**Adjustment of volume per atom to reach the required pressure of B (fcc)**

Calculations with LDA in VASP were run to find the volume per atom that brought the pressure of B (fcc) to -24.9 GPa within 2.0 GPa. No runs could be made outside the settings 5.469, 5.697, 6.152 and 6.38 Å³.

The starting point was 5.697 Å³. The result was 0.4 GPa. Because a smaller volume means a higher pressure, and because the value so far was too high, the search continued with 6.152 Å³. This run gave -19.0 GPa. A straight-line estimate through the last two results gave roughly 6.29 Å³. Rounded to the nearest available setting, 6.38 Å³, this yielded -26.2 GPa. The result met the target of -24.9 GPa within the tolerance, so no further runs were made.